## Adjusting the minimum direct gap of InP (wurtzite) by thickness of a film with (10-10) faces

This section follows a search for the thickness of a film with (10-10) faces at which the minimum direct gap of InP (wurtzite) equals 0.99 eV within 0.04 eV, using LDA in GPAW 26.7.0. We cannot choose the setting freely, because runs are possible only at 3.6, 7.1, 10.7 and 14.3 Å.

Our first run is at 14.3 Å. It gives 0.89 eV. Since the first run, made at the end of the range, gave a value that was too low, every setting that could raise it lies on the same side. We take 7.1 Å next and find 1.15 eV. With the target between the values at 7.1 Å and 14.3 Å, the next setting is 10.7 Å, between the two, and the result is 0.99 eV. This agrees with the target within the tolerance, which concludes the search.